How the mean nearest-neighbour distance of HfMnO3 (R3c) depends on biaxial strain in the (0001) plane

For HfMnO3 (R3c), I searched for the biaxial strain in the (0001) plane that gives a mean nearest-neighbour distance of 2.0724 Å, within 0.0010 Å. The runs used SevenNet-l3i5 in SevenNet. At the moment the only settings I can compute are -0.75, 0, +0.75 and +1.5 %.

The first run, at +0.75 %, gives 2.0753 Å. The current value is too high. The relevant fact here is that stretching a crystal usually moves its atoms apart. Following it, the next setting is 0 %. That run gives 2.0682 Å. The target of 2.0724 Å lies between the results for 0 % and +0.75 %. These two are neighbouring settings. Neither result is within the tolerance. The closer one is +0.75 %, with 2.0753 Å. A straight line between the two results would reach the target at about +0.44 %.